At which number of layers does the electron affinity of WS2 (P6_3/mmc) reach 3.4 eV, within 0.1 eV? This is answered by calculations with HSE06@PBE in GPAW. The geometries come from a prior relaxation with PBE+D3(BJ), a method other than the one used for the properties. Calculations are available only at the following settings: 1, 2, 3 and 4 layers.

We begin at 3 layers, which yields 3.7 eV.

The value lies above the target, and a single point does not tell the direction, so we try 1 layer next and obtain 3.4 eV. The deviation from the target is now within the tolerance. The search therefore ends after two runs.